Dependence of the electron affinity of Si (diamond) on the thickness of a hydrogen-capped film with (311) faces

At which thickness of a hydrogen-capped film with (311) faces does the electron affinity of Si (diamond) come to 3.441 eV, within 0.030 eV? I answered this with calculations using HSE06 in the unnamed code. Only 6.6, 9.8, 13.1 and 16.4 Å can be used as settings.

Starting at 13.1 Å, I obtain 3.595 eV.

The first result exceeds the target. To find out which way to go, I made a second run at 6.6 Å and obtained 3.158 eV.

Because the results at 6.6 Å and 13.1 Å lie on either side of the target, I tried 9.8 Å next. This gives 3.459 eV.

This is within the tolerance of the target, so I stopped the search here.